The biaxial strain in the (001) plane required for a set minimum direct gap in Zn6Cd2Te2SeS5 (Cmm2)

Problem: find the biaxial strain in the (001) plane for which the minimum direct gap of Zn6Cd2Te2SeS5 (Cmm2) equals 0.87 eV within a tolerance of 0.01 eV. Calculations use PBE in VASP. Consider only -1, 0, +1 and +2 %, since runs at any other setting are not possible here.

At -1 %, the calculation yields 0.81 eV. At the outermost setting the value is too low. The remaining candidates all lie on one side, and the next is 0 %. This run gives 0.84 eV. A linear estimate based on the last two runs gives about +1.0 %. At +1 %, the nearest available setting, the result is 0.87 eV. The value is accepted. In total, three runs were made.